**Finding the share of Se replaced by Sb that gives TeSe5 (P1) a chosen distance to the site's neighbours**

The distance to the site's neighbours of TeSe5 (P1) is to be brought to 2.7010 Å, within 0.0060 Å, by choosing the share of Se replaced by Sb. PBEsol calculations in GPAW are used. The possible settings are 0, 4, 10 and 20 %. Values between them were not calculated.

The first run, at 4 %, gives 2.6901 Å.
The value is too low. With only one run, the direction is unclear. A run at 10 % gives 2.7193 Å.
The results for 4 % and 10 % lie on either side of the target of 2.7010 Å. These two settings are neighbours, so no setting between them is available. Neither result is within the tolerance. The nearer one is 4 %, at 2.6901 Å. A straight line between them gives about 6.2 %.